Search among crystals of space group Pm that contain nitrogen for a target static permittivity

Among 11 crystals of space group Pm that contain nitrogen, we looked for a static permittivity of 10.4 to within 0.2, calculating one candidate at a time with PBE in VASP 6.6.1. Each candidate's band gap had been calculated earlier. These values are given below.

```
candidate	band gap (eV)
ScAlB2N4	1.87
ScAlGaInN4	1.90
ZnAl6SiN8	3.39
Al7InN8	2.52
YGa3N4	1.16
ScAl7N8	3.83
Si3Ge2SnN8	2.35
GaAlN2	2.74
AlGaB2N4	3.83
Ga3AlN4	2.22
Al7GaN8	3.69
```

Earlier results for crystals of space group Pm that contain nitrogen showed that those with a larger band gap mostly have a lower static permittivity. This guided the choice of candidates.

1. First calculated was ScAlGaInN4, with a static permittivity of 12.1.
2. This was too high, so a crystal with a larger band gap came next: GaAlN2, whose band gap is 2.74 eV. It gave 9.7.
3. From a linear estimate through the last two results, the target lay near a band gap of 2.49 eV. Of the candidates left, Al7InN8 came closest with 2.52 eV. It gave 9.3.
4. The result of Al7InN8 moved away from the target despite its band gap, so the rule of thumb did not hold here. We continued. Since the result was too low, we chose Ga3AlN4, with a smaller band gap (2.22 eV). Its result was 10.3.

This was the crystal we were looking for, so the search ended after four runs.